Which of 11 crystals that contain carbon comes to a Fermi velocity of 7.4 ×10⁵ m/s, within 0.2 ×10⁵ m/s, is found by calculating the candidates one after another with vdW-DF-cx in SIESTA. Each candidate comes with a known mean atomic mass, as listed here.

```
candidate        mean atomic mass (u)
WSiC2 (P-4m2)                    59.0
NbVC (P3m1)                      52.0
HfMoC2 (P-4m2)                   74.6
TaSiC2 (R3m)                     58.3
MoSiC2 (P-4m2)                   37.0
TiNbC (P3m1)                     50.9
Zr2CN (P4/mmm)                   52.1
TiSiSnC (Pmm2)                   51.7
NbSiSnC (Pmm2)                   62.9
TaC (rock salt)                  96.5
HfTaC2 (R-3m)                    95.9
```

Earlier results for crystals that contain carbon show that those with a higher mean atomic mass mostly have a higher Fermi velocity as well. This trend guides the choice among the candidates.

The first candidate is WSiC2, whose Fermi velocity comes out at 4.1 ×10⁵ m/s.

The result is below the target. Turning to a crystal with a higher mean atomic mass, we pick HfMoC2 (74.6 u) and get 3.9 ×10⁵ m/s.

Contrary to what the mean atomic mass suggested, HfMoC2 takes the result further from the target. The rule of thumb has its limits, and we carry on. Since the value falls short, the search moves to TaC, whose mean atomic mass of 96.5 u is higher. It gives 9.6 ×10⁵ m/s.

The last result lies above the target, which calls for a lower mean atomic mass. The candidate HfTaC2, at 95.9 u, yields 7.5 ×10⁵ m/s.

This is close enough to the target of 7.4 ×10⁵ m/s, so this crystal is the one the search was looking for, found after four runs.